To find where the volume per atom of Ta6CN2 (P-31m) equals 13.966 Å³ within 0.020 Å³, we vary the share of Ta replaced by Nb and calculate each setting with PET-OMat-S in UPET. We compute this quantity only at 0, 33.3, 66.7, 83.3 and 100 %.

A first calculation at 83.3 % gives 13.913 Å³.

A second run at 66.7 % gives 13.863 Å³. It is needed because the first value is too low and one run does not show which way to move.

This moves away from the target. Turning to the other side, we run at 100 % and obtain 13.963 Å³.

This result lies within the tolerance, and the search ends.